Searching crystals that contain selenium for a target band gap

Candidates from a set of 9 crystals that contain selenium are calculated one at a time with rVV10 in VASP, until one shows a band gap of 1.17 eV within 0.03 eV. A relaxation with r2SCAN+D3(BJ) provides the crystal structures used here.

Each candidate's mean atomic mass, known in advance, appears in the table below.

| candidate | structure | mean atomic mass (u) |
|---|---|---|
| ZrSnSe4 | C2/m | 88 |
| Nb2SeS3Br4 | Cm | 68 |
| WSe3 | P4/mbm | 105 |
| Sn4Se5S3 | Cm | 80 |
| WMo3Se4S4 | R3m | 76 |
| HfWTe2Se2 | P-6m2 | 129 |
| ZrSe3 | P2_1/m | 82 |
| CuSe | Pmmn | 71 |
| In4TeSe2S | Cm | 97 |

The choice follows a trend from earlier results for crystals that contain selenium: those with a higher mean atomic mass mostly show a smaller band gap.

1. Starting with Sn4Se5S3, we find a band gap of 0.68 eV.
2. Since the result is too low, the next candidate has a lower mean atomic mass. For CuSe (71 u), we obtain 0.00 eV.
3. Contrary to the rule of thumb, CuSe lands further from the target, which shows that mean atomic mass is not all that counts. The search goes on. Being below the target, this points to a crystal with a lower mean atomic mass, and Nb2SeS3Br4, at 68 u, yields 1.15 eV.

This crystal therefore matches the target of 1.17 eV, and the search stops after three runs.